The question addressed here is what biaxial strain in the (001) plane gives Ta2W2C3N (Fmm2) a volume per atom of 10.69 Å³, to within 0.03 Å³. Each step is a calculation with PBE, carried out in VASP 6.6.1. The available settings are limited to -4.5, -3, -1.5 and 0 %.

Run 1 is at 0 % and gives 10.91 Å³. It is known that stretching a crystal usually gives it more volume. As the value at this point was too high, -1.5 % was chosen next and returned 10.68 Å³. The result falls within the tolerance, which completes the search. Between the runs, an interpolated estimate for exactly 10.69 Å³ is -1.43 %.